Searching over strain along [001] under uniaxial stress for a target uniaxial stress in Sb2S3 (Pnma)

I looked for the strain along [001] under uniaxial stress at which Sb2S3 (Pnma) has a uniaxial stress of -0.671 GPa, allowing 0.070 GPa either way, and used rev-vdW-DF2 in VASP for every run. The available settings are -1.5, -0.75, +0.75 and +1.5 %. No runs are possible between or beyond these values.

My first run was at -0.75 %. It gave -0.348 GPa.

The value so far is too high. Since more stretching needs more tensile stress, I moved to -1.5 %, which gave -0.719 GPa.

Since this lies within the tolerance, no further runs were needed. The search took two runs in total.

Interpolating between the runs, I estimate that exactly -0.671 GPa would be reached at about -1.403 %.